### Screening films with (110) faces for a given surface energy

The task is to find a surface energy of 0.34 J/m², within 0.07 J/m², among 11 films with (110) faces. Candidates are calculated one at a time using LDA in SIESTA.

The table lists the mean nearest-neighbour distance for each candidate, taken from earlier calculations.

```
candidate     crystal structure    film  mean nearest-neighbour distance (Å)
ZnTe(110)           zinc blende   6.6 Å                                2.589
NiSi(110)                 P2_13   9.5 Å                                2.281
NbC(110)            zinc blende   3.4 Å                                2.005
In(110)                     bcc  10.5 Å                                3.142
AlNi(110)             CsCl type  12.1 Å                                2.420
Li2InPd(110)              F-43m   6.7 Å                                2.617
CoNiPd2(110)               Pmmm   4.3 Å                                2.434
GeSnSe2(110)             Cmc2_1   4.2 Å                                2.639
InAs(110)           zinc blende   8.8 Å                                2.614
GaSb(110)           zinc blende   4.3 Å                                2.597
NiAs2(110)             fluorite   8.3 Å                                2.392
```

For films with (110) faces, earlier results link a larger mean nearest-neighbour distance to a lower surface energy in most cases. Candidates are picked with this in mind. The calculation for NiSi(110), the first candidate, yields a surface energy of 1.47 J/m². Too high. The next choice is GeSnSe2(110), whose mean nearest-neighbour distance of 2.639 Å is larger, and its result is 0.34 J/m². That meets the target of 0.34 J/m² within the tolerance. The search ends here, after two runs.